Using PBEsol in Quantum ESPRESSO, we look for the strain along [0001] under uniaxial stress at which the volume per atom of Ti2CN (R-3m) comes to 9.51 Å³, with a tolerance of 0.01 Å³. Our runs are limited to the settings -1.6, -0.8, 0, +0.8 and +1.6 %.

We begin with a run at 0 %, which gives 9.60 Å³. So far the result is too high. We know that stretching a crystal usually gives it more volume. This points to -0.8 %, which yields 9.55 Å³. We fit a straight line to the last two runs and find the target at roughly -1.44 %. Running at -1.6 %, the nearest available setting, gives 9.51 Å³. This lies within the tolerance of the target, so the search ends after three runs.

To keep track of the steps, the table below sets out every run in the order in which it happens.

```
strain (%)  volume per atom (Å³)
0                           9.60
-0.8                        9.55
-1.6                        9.51
```